For KLaZrTiO6 (P2/m) we ask which pressure gives a volume per atom of 12.82 Å³ within 0.02 Å³. The answer comes from a series of r2SCAN calculations carried out in the unnamed code. Our choice is restricted to 0, 1.5, 3, 4.5 and 6 GPa, because these are the only settings at which a run can be done.

We begin with 0 GPa, which gives 13.02 Å³.

So far the result is too high. We know that pressure lowers the volume per atom, and this tells us which side to move to. The next setting is 3 GPa, and it gives 12.81 Å³.

This is close enough to 12.82 Å³, so the search is complete after two runs.